Finding the share of F replaced by H that gives KF (rock salt) a chosen Poisson's ratio

Using UPET with PET-OMAD-S, we search for the share of F replaced by H at which the Poisson's ratio of KF (rock salt) equals 0.226 within 0.003. The set of available settings is limited to 0, 25, 50, 75 and 100 %.

The first calculation is made at 25 % and gives 0.247. That value is too high, but a single run does not show in which direction to move. A second run at 50 % gives 0.225. That is within the tolerance, so the search finishes after two runs.